Calculations with MEAM in LAMMPS are used to find at which pressure the lattice parameter c of SiC (wurtzite) equals 5.093 Å, within 0.002 Å. Calculations are available only at 0, 2, 4 and 6 GPa.

The search begins at 6 GPa, which gives 5.079 Å.
So far the value is too low. It is known that pressure usually shortens the lattice parameters, and this points to 4 GPa as the next setting. The calculation there gives 5.093 Å.
This meets the target of 5.093 Å within the tolerance, which ends the search.